Searching crystals that contain yttrium for a given band gap

Among 8 crystals that contain yttrium, one is wanted with a band gap of 0.567 eV, give or take 0.030 eV. The band gap comes from AM05 calculations in SIESTA, run for one candidate at a time. The structures used here come from an earlier relaxation with LDA. Below is the mean atomic mass of each candidate, known beforehand.

| candidate | structure | mean atomic mass (u) |
|---|---|---|
| YSc2N3 | P-3m1 | 37 |
| Y2Sc4AlInN8 | Fmmm | 38 |
| YSc2Ga2N5 | Imm2 | 39 |
| Y2Ni2SiTe | R3m | 75 |
| YSc2Al2N5 | Imm2 | 30 |
| YSc2In2N5 | Imm2 | 48 |
| YSc2InN4 | Pmmm | 44 |
| YSc6AlN8 | Pm | 31 |

For crystals that contain yttrium, earlier results point to a simple pattern: the mean atomic mass and the band gap tend to rise together. A higher mean atomic mass mostly means a larger band gap, and the choice follows from that.

1. The search starts with YSc6AlN8, which gives 0.000 eV.
2. The value falls short, so the search turns to YSc2InN4, whose mean atomic mass is higher at 44 u. Its result is 0.557 eV.

That matches 0.567 eV within the tolerance, so this crystal is the one sought, found after two runs.